The aim is to find the share of F replaced by Cl at which the volume per atom of BaF2 (fluorite) reaches 19.272 Å³, within 0.600 Å³. Calculations with PBEsol in Quantum ESPRESSO are used to answer this. Calculations are available only at the settings 0, 25, 62.5, 75 and 100 %.

Starting at 100 %, the calculation produces 31.698 Å³.

First run: extreme setting, value too high. Only the settings on one side remain, so 62.5 % comes next. Result: 27.772 Å³.

The value moved toward the target without reaching it. Continuing in the same direction, a run at 25 % gives 23.316 Å³.

A further step in the same direction is needed, as the target was not yet reached. At 0 %, the result is 19.532 Å³.

The target is met at 0 %, where the calculation gives 19.532 Å³. This took four runs.